Density of Ba2HfTiO6 (Amm2) as a function of biaxial strain in the (100) plane

The question is which biaxial strain in the (100) plane brings the density of Ba2HfTiO6 (Amm2) to 7.54 g/cm³, within 0.02 g/cm³. It is answered with PBEsol in VASP. The data set covers -2.4, -1.2, 0, +1.2 and +2.4 % and no other settings.

First run: at +1.2 %, 7.18 g/cm³. The last value was too low. It is known that stretching a crystal usually lowers its density. The next run therefore uses -1.2 %, and the result is 7.42 g/cm³.

A linear estimate from the last two runs gives about -2.4 %. We run at the nearest setting, -2.4 %, and get 7.55 g/cm³. That is within the tolerance. In total the search took three runs.

The table below lists all runs described above, in the order they were made.

\begin{tabular}{lr}
\hline
strain (\%) & density (g/cm³) \\
\hline
1.2 & 7.18 \\
-1.2 & 7.42 \\
-2.4 & 7.55 \\
\hline
\end{tabular}